Finding a target volume per atom among crystals that contain germanium

The task is to find which of 9 crystals that contain germanium has a volume per atom of 12.779 Å³, within 0.500 Å³. We calculate the volume per atom for one candidate at a time with r2SCAN in VASP 6.6.1. The table below lists the mean atomic mass of each candidate, which is already known.

```json
[
  {"candidate": "ZnGeB4", "structure": "Pmmm", "mean atomic mass (u)": 30.2},
  {"candidate": "Li2MoGeSe6", "structure": "R-3", "mean atomic mass (u)": 65.6},
  {"candidate": "HfMnIrGe", "structure": "F-43m", "mean atomic mass (u)": 124.6},
  {"candidate": "GeSb2Te2S2", "structure": "Imm2", "mean atomic mass (u)": 90.8},
  {"candidate": "Si5Ge11", "structure": "Pm", "mean atomic mass (u)": 58.7},
  {"candidate": "Si5Ge7", "structure": "P3m1", "mean atomic mass (u)": 54.1},
  {"candidate": "Ge2TeSe", "structure": "R3m", "mean atomic mass (u)": 88.0},
  {"candidate": "SrGaGe", "structure": "P-6m2", "mean atomic mass (u)": 76.7},
  {"candidate": "Si2GeC", "structure": "Cmm2", "mean atomic mass (u)": 35.2}
]
```

For crystals that contain germanium, earlier results suggest that the mean atomic mass and the volume per atom rise together: a higher mean atomic mass mostly means a larger volume per atom. The choice of candidate follows this rule. Our first candidate, GeSb2Te2S2, gives a volume per atom of 28.758 Å³. We are above the target. The next crystal, ZnGeB4, has a lower mean atomic mass (30.2 u) and gives 9.642 Å³. Drawing a straight line through the last two points, we expect the target near a mean atomic mass of 40.1 u. We pick Si2GeC (35.2 u), the nearest remaining, and get 15.043 Å³. After three runs, the search ends without a match. Going by the results so far and the rule we used to choose candidates, the crystal we want should have a mean atomic mass between 30.2 u and 35.2 u, but none of the untried candidates falls in that range. The closest result was the one for Si2GeC, at 15.043 Å³.